# The mean nearest-neighbour distance of MnN (I-4m2) as a function of biaxial strain in the (001) plane: locating the target

We want the biaxial strain in the (001) plane at which the mean nearest-neighbour distance of MnN (I-4m2) comes to 1.8670 Å, give or take 0.0006 Å, and we are finding it with PET-OMat-S in UPET. We can carry out the calculations at -1.5, -0.75, 0, +0.75 and +1.5 %, and at no other settings.

First up is the run at +1.5 %, which gives 1.8705 Å. Our current value is too high, and stretching a crystal usually moves its atoms apart. That tells us which side to search, so the next setting was +0.75 %, giving 1.8666 Å. That is within the tolerance, so the search ends here after two runs. Between the runs, the value would hit exactly 1.8670 Å at roughly +0.827 %, going by interpolation.